Tuning the mean nearest-neighbour distance of CsMgCl3 (P6_3/mmc) by strain along [0001] under uniaxial stress

Problem: for CsMgCl3 (P6_3/mmc), which strain along [0001] under uniaxial stress brings the mean nearest-neighbour distance to 2.7373 Å within 0.0005 Å? Each trial is a PET-MAD-S 1.6 calculation in UPET 0.3.1. Only the settings -0.75, 0, +0.75 and +1.5 % can be used for runs.

We begin at 0 % and obtain 2.7315 Å. With the value too low and given that stretching a crystal usually moves its atoms apart, the search moves to +1.5 %. Result: 2.7376 Å. This matches 2.7373 Å within the tolerance, which ends the search.